Finding a crystal with a chosen Debye temperature among crystals that contain cobalt

Among 11 crystals that contain cobalt, one with a Debye temperature of 633 K is wanted. Results within 10 K count as a match. The Debye temperature comes from PET-OMat-S+D3(BJ) calculations in UPET, done for one candidate after another. The mean atomic mass does not need to be calculated. The table lists it for every candidate.

```
candidate              mean atomic mass (u)
TiCoBi (half-Heusler)                 105.3
NaLiAlCoO4 (Cm)                        22.5
Co2SbAsS2 (P2_1)                       63.1
TiCoAs (half-Heusler)                  60.6
Na2GaCoO4 (C2/m)                       29.8
ZrTiCo2As2 (P-4m2)                     67.8
ZrTiCo2Bi2 (P-4m2)                    112.5
Co4SbAs3S4 (R3)                        59.2
ZrTiCo2P2 (P-4m2)                      53.2
ZrTiCo2Sb2 (P-4m2)                     83.4
Co4Sb3AsS4 (R3)                        67.0
```

The choice of candidate follows earlier results. For crystals that contain cobalt, the Debye temperature mostly falls as the mean atomic mass rises.

The search begins with TiCoAs. Its Debye temperature is 490 K.

This result is too low. So the next candidate should have a lower mean atomic mass. I chose Na2GaCoO4, with a mean atomic mass of 29.8 u. It gives 631 K.

The target of 633 K is met within the tolerance. The search over crystals took two runs.